This search looks through 9 crystals that contain silicon for a Fermi velocity of 5.177 ×10⁵ m/s, within 0.100 ×10⁵ m/s. I ran rSCAN calculations in VASP for one candidate after another. All structures used here had first been relaxed with r2SCAN.

I list the candidates with their mean atomic mass, which was available before the search.

| candidate | structure | mean atomic mass (u) |
|---|---|---|
| NbVSiN | R3m | 46 |
| MoSiC2 | P-4m2 | 37 |
| TaNbSi2 | R-3m | 83 |
| CdSiN2 | R-3m | 42 |
| TaNbSi2 | P-6m2 | 83 |
| TiSi | Cmcm | 38 |
| TiCrSiC | R3m | 35 |
| WSiC2 | P-4m2 | 59 |
| SnGeSiC | Pmm2 | 58 |

To choose among the candidates, I rely on earlier results for crystals that contain silicon, which show that those with a higher mean atomic mass mostly have a higher Fermi velocity.

I started with TiCrSiC and obtained 2.364 ×10⁵ m/s. To bring the value up, I picked WSiC2, with a higher mean atomic mass (59 u), and got 4.049 ×10⁵ m/s. The result is below the target. Next came TaNbSi2 (R-3m), with a higher mean atomic mass of 83 u, which gave 5.199 ×10⁵ m/s. This is the crystal the search was meant to find, and no further candidates need checking.